To find a density of 6.20 g/cm³, within 0.20 g/cm³, among 15 crystals that contain tin, we calculate the density of single candidates in turn, with PET-OMat-S in UPET.

For every candidate the mean atomic mass is known beforehand, and we list it below.

| candidate | mean atomic mass (u) |
|---|---|
| Sn4TeSe2S (Pmmm) | 99.1 |
| Si4GeSn2C5 (P3m1) | 40.2 |
| Na6CdSn2 (C2/m) | 54.2 |
| Ge3Sn3N8 (Pm) | 49.0 |
| LiSnTeSe (R3m) | 83.1 |
| MgGaInSnN4 (Pm) | 47.9 |
| SiSnC8 (Cm) | 24.3 |
| CrCuSn2O6 (R3) | 44.9 |
| Cu3Pd3Sn2 (R-3m) | 93.4 |
| La2Ni2Sn (P4/mbm) | 102.8 |
| GeSnSb4Se8 (P2/m) | 93.6 |
| NdSn2Pb (P4/mmm) | 147.2 |
| LaRhSn (P-62m) | 120.2 |
| VSn3S8 (R-3m) | 55.3 |
| Si3Ge10Sn3 (Imm2) | 72.9 |

For crystals that contain tin, earlier results suggest that mean atomic mass and density mostly rise together. A candidate with a higher mean atomic mass is therefore likely to have a higher density, and we choose accordingly.

Our first candidate, Cu3Pd3Sn2, has a density of 9.88 g/cm³.

This is too high, so we turn to a crystal with a lower mean atomic mass: SiSnC8, whose mean atomic mass is 24.3 u. It gives 4.86 g/cm³.

By a straight-line estimate, we want a mean atomic mass of about 42.7 u. The remaining candidate closest to this is CrCuSn2O6, at 44.9 u, and it gives 6.31 g/cm³.

The search is finished, since this crystal comes close enough to 6.20 g/cm³. It took three runs.